### Screening of crystals of three elements by median optical transition energy

Target: median optical transition energy of 7.5 eV, within 0.2 eV, among 11 crystals of three elements. Method r2SCAN, program VASP 6.6.1, one candidate per run. For reference, the band gap of each candidate, known from previous calculations, is tabulated here.

```
candidate          band gap (eV)
AlCuS2 (P1)                1.262
AlCuS2 (R3m)               0.233
SiC2N4 (Pn-3m)             4.810
ZnCN2 (R-3m)               2.512
Al6As5N (P31m)             1.282
Pb3Te2Se (I4/mmm)          0.735
Ge3PbTe4 (R3m)             0.730
Mg4Se3O (Pm-3m)            2.111
Zr3HfO8 (I-42m)            4.693
V2MoO8 (Cmm2)              1.111
Bi2TeO6 (Cmce)             2.004
```

The selection was guided by earlier results for crystals of three elements, according to which those with a larger band gap mostly have a higher median optical transition energy.

1. For Pb3Te2Se, taken first, the median optical transition energy is found to be 2.4 eV.
2. The value falls short of the target. A larger band gap is chosen, that of Zr3HfO8 (4.693 eV), giving 8.8 eV.
3. The value exceeds the target. A smaller band gap is chosen, that of ZnCN2 (2.512 eV), giving 7.4 eV.

The crystal sought is therefore this one. No further candidates were examined.